The search covers 10 crystals with the half-Heusler structure for an entropy at 298 K of 29.65 J/(K·mol of atoms) ± 0.50 J/(K·mol of atoms). Each candidate is calculated separately with PBEsol in VASP 6.6.1. Candidates and their mean atomic mass, known beforehand:

```
candidate  mean atomic mass (u)
CaAuAs                   103.99
NaLiSe                    36.30
ZrCoAs                    75.03
ZrCoP                     60.38
TaRuSb                   134.59
NiSiGe                    53.14
TiIrSb                   120.62
ZrCoBi                   119.71
LuNiSb                   118.47
TiNiSi                    44.88
```

Earlier results for crystals with the half-Heusler structure mostly pair a higher mean atomic mass with a higher entropy at 298 K. The next candidate is chosen on that basis.

ZrCoP is calculated first and gives 24.00 J/(K·mol of atoms). To raise the value, CaAuAs (mean atomic mass 103.99 u, so higher) is tried: 42.37 J/(K·mol of atoms). From a straight line through the last two points, the target lies at a mean atomic mass of roughly 73.79 u. ZrCoAs, with 75.03 u, comes closest and gives 27.50 J/(K·mol of atoms). Search closed without a match after three runs. The results so far and the search rule indicate that the wanted crystal should have a mean atomic mass between 75.03 u and 103.99 u. None of the untried candidates falls in that interval. Closest result: ZrCoAs, at 27.50 J/(K·mol of atoms).